Which of these 9 vanadium-doped crystals has a maximum gap near the Fermi level of 2.16 eV, within 0.07 eV? Each candidate is calculated in turn, with PBEsol in VASP 6.6.1.

The table lists the distance to the site's neighbours of each candidate. The values come from earlier calculations.

```
candidate	crystal structure	defect	mean distance to neighbours (Å)
Ba2HfO4	I4/mmm	V-doped, cell of 35 atoms	1.9631
Sr2TiO4	I4/mmm	V-doped, cell of 35 atoms	1.9171
BaTiB2O6	R-3	V-doped, cell of 40 atoms	1.9187
MoN2	P6_3/mmc	V-doped, cell of 24 atoms	2.0351
GaSb	zinc blende	V-doped, cell of 32 atoms	2.6310
ZrSeS2	–	V-doped, sheet, cell of 32 atoms	2.5584
Si2GeO6	C2	V-doped, cell of 36 atoms	1.7761
Zr3HfO8	Pmm2	V-doped, cell of 24 atoms	1.8530
TiO2	Pnnm	V-doped, −1.2% biaxial strain in the (100) plane, cell of 24 atoms	1.9131
```

Earlier data on vanadium-doped crystals help here. Those with a larger distance to the site's neighbours tend to have a smaller maximum gap near the Fermi level. So the distance to the site's neighbours points to the next candidate.

For V-doped Si2GeO6, the first candidate, the calculation gives 3.34 eV. Too high. Next comes a crystal with a larger distance to the site's neighbours, V-doped MoN2 (2.0351 Å). Result: 0.88 eV. Linear estimate from the last two results: a distance to the site's neighbours of about 1.9003 Å. The nearest remaining candidate is V-doped TiO2 (1.9131 Å). Result: 1.31 eV. The value falls short. The choice moves to a smaller distance to the site's neighbours: V-doped Zr3HfO8, at 1.8530 Å. It gives 2.14 eV. This is the crystal that was sought.